## Progress on finding the biaxial strain in the (010) plane that gives ZrHfTi2Se8 (C222) the wanted density

For ZrHfTi2Se8 (C222) we set out to find the biaxial strain in the (010) plane at which its density reaches 5.610 g/cm³, within 0.005 g/cm³, by calculation with r2SCAN in VASP. The calculations could only be carried out at -2.25, -1.5, -0.75 and 0 %, so the answer has to be read from these settings.

Our starting point was -0.75 %, where the calculation gave 5.572 g/cm³.

Since stretching a crystal usually lowers its density, and the value found so far was too low, the search shifted to -2.25 %, where the result was 5.620 g/cm³.

The runs at -2.25 % and -0.75 % enclose the target, and a run at -1.5 %, between the two, gave 5.608 g/cm³.

Since this is within the tolerance, the search was complete.

Interpolating between the runs, we estimate that exactly 5.610 g/cm³ would be reached at about -1.625 %.

All of the runs described above appear in the next table, listed in the sequence in which they were made.

| strain (%) | density (g/cm³) |
|---|---|
| -0.75 | 5.572 |
| -2.25 | 5.620 |
| -1.5 | 5.608 |